Finding the thickness of a film with (110) faces at which CuBSe2 (I-42d) reaches a wanted mean nearest-neighbour distance

We look for the thickness of a film with (110) faces at which CuBSe2 (I-42d) has a mean nearest-neighbour distance of 2.0874 Å (to within 0.0030 Å), using r2SCAN in the unnamed code. Runs can be performed at 3.7, 5.6, 7.4 and 9.3 Å, but not at any intermediate setting.

Our first run is at 3.7 Å and gives 2.0555 Å. A value that is too low at an end setting leaves only one direction open. Moving that way, we try 5.6 Å next and find 2.0867 Å. The result falls within the tolerance, and no further runs are needed.